Here we look for a crystal with a Young's modulus of 49.6 GPa, within 6.0 GPa, among 11 crystals that contain aluminium. One candidate at a time is calculated with PET-OMat-S using UPET 0.3.1.

The table below collects the mean nearest-neighbour distance for all candidates, known from earlier calculations.

```
candidate      structure  mean nearest-neighbour distance (Å)
NbAl2Ru            I-4m2                                 2.79
Ti2Al5Ag              P2                                 2.77
AlGa2Bi3          P6_3mc                                 2.80
Al3BiAs2           I-4m2                                 2.55
Al5Co3Rh2          P-6m2                                 2.58
Li3TiAl2O6          C2/m                                 1.98
SmTi2AlN          P4/mmm                                 2.35
Al6CoRh2Ru3         Cmmm                                 2.56
ScAlSb2O6           C2/m                                 1.97
Al2CuRu           P4/mmm                                 2.59
Al5Ga3In2Sb10         Pm                                 2.71
```

For crystals that contain aluminium, earlier results show a common pattern: when the mean nearest-neighbour distance is larger, the Young's modulus is mostly lower. Let's use that to pick candidates.

We begin with Li3TiAl2O6. Its calculated Young's modulus is 184.7 GPa.

Because the result is too high, we choose Al6CoRh2Ru3, whose mean nearest-neighbour distance of 2.56 Å is larger. Its result is 262.6 GPa.

Here Al6CoRh2Ru3 breaks the rule of thumb, since its result lies further from the target. This shows that mean nearest-neighbour distance is not everything, so we keep searching. Because the result is too high, we choose AlGa2Bi3, whose mean nearest-neighbour distance of 2.80 Å is larger. Its result is 49.5 GPa.

This is the crystal we were looking for, so the search is finished.